Among 8 crystals that contain barium, we want one whose density of states near the Fermi level comes to 0.574 states/eV per atom, within 0.010 states/eV per atom. The calculations use MS2 in GPAW, one candidate at a time. The crystal structures themselves come from an earlier relaxation with PBEsol, a separate method.

For every candidate, the mean atomic mass is known in advance:

```
candidate            mean atomic mass (u)
BaFe2SbP (I4mm)                     80.35
Ba2Hf2P3I3 (P-6m2)                 110.53
BaPd2As2 (I4/mmm)                  100.00
Ba2Hf2P3Cl3 (P-6m2)                 83.09
BaFe2AsP (I4mm)                     70.98
BaPd2As2 (P4/mmm)                  100.00
Ba2P (R-3m)                        101.88
BaPd2P2 (I4/mmm)                    82.42
```

For crystals that contain barium, a higher mean atomic mass mostly goes with a lower density of states near the Fermi level, as earlier results show. That helps us decide which candidate to try.

Our first candidate, Ba2Hf2P3Cl3, gives 0.257 states/eV per atom. To bring the value up, we go to a crystal with a lower mean atomic mass: BaFe2AsP, at 70.98 u. This gives 0.568 states/eV per atom. This crystal meets the target of 0.574 states/eV per atom, so no more candidates need to be checked. In total the search took two runs.